Screening hafnium-doped crystals that contain oxygen by change in volume per atom

Among 9 hafnium-doped crystals that contain oxygen, one with a change in volume per atom of 1.03 % is sought. The tolerance is 0.20 %. Candidates are calculated one after the other with PBEsol in Quantum ESPRESSO.

Earlier calculations supply the distance to the site's neighbours. The table gives it for every candidate.

| candidate | crystal structure | defect | mean distance to neighbours (Å) |
|---|---|---|---|
| TiO2 | I4_1/amd | Hf-doped, cell of 30 atoms | 2.05 |
| YAsO4 | I4_1/a | Hf-doped, cell of 24 atoms | 2.22 |
| Li2TaNbO6 | R3 | Hf-doped, cell of 40 atoms | 2.07 |
| YNbO4 | P2_1 | Hf-doped, cell of 24 atoms | 2.16 |
| La3ScO6 | R3 | Hf-doped, cell of 30 atoms | 2.12 |
| TiVAl2O6 | R-3 | Hf-doped, cell of 40 atoms | 2.07 |
| LiTaO3 | R3c | Hf-doped, cell of 40 atoms | 2.13 |
| La2TiZnO6 | R-3 | Hf-doped, cell of 30 atoms | 2.07 |
| Na2TaNbO6 | R3 | Hf-doped, cell of 40 atoms | 2.07 |

Earlier results for hafnium-doped crystals that contain oxygen show a trend. Those with a larger distance to the site's neighbours mostly have a smaller change in volume per atom. This guides the choice. The rule applies only to hafnium-doped crystals that contain oxygen.

1. First candidate: Hf-doped TiO2. The calculation gives 2.30 %.
2. Too high. The next pick is Hf-doped Li2TaNbO6, whose distance to the site's neighbours is larger, at 2.07 Å. The result is 1.03 %.

That is the crystal looked for. No further candidates are needed.